Target: a band gap of 1.47 eV (tolerance 0.20 eV) among 13 crystals that contain beryllium. I run SCAN in VASP 6.6.1 on one candidate after another.

The formation energy of every candidate is known from earlier calculations. I list them here.

```
candidate	structure	formation energy (eV/atom)
MgBeC4	Cmmm	0.4785
ZnBeS2	P-4m2	-1.0802
Mg2BeCd2HgSe6	Pm	-0.8565
Na2Be2SbAs	P-6m2	-0.3441
Mg2BeCd2HgTe6	Pm	-0.5553
Mg2BeCd2HgS6	Pm	-1.0052
ZnBeSn2As4	I-42m	-0.2065
BeSiN2	I-42d	-1.4631
ZnBePb2As4	I-42m	-0.0816
BeSO4	I-4	-2.0937
K2Be2SbAs	P-6m2	-0.3827
Li2Be2SbAs	P-6m2	-0.3468
BeWO4	F-43m	-2.5023
```

Among crystals that contain beryllium, a higher formation energy has mostly gone with a smaller band gap in earlier results, so I let the formation energy guide my choice.

I begin with ZnBeSn2As4 and get 0.31 eV. That is below the target. I move to a lower formation energy and take Mg2BeCd2HgTe6 (-0.5553 eV/atom), which gives 1.36 eV. This is the crystal sought. Search finished after two runs.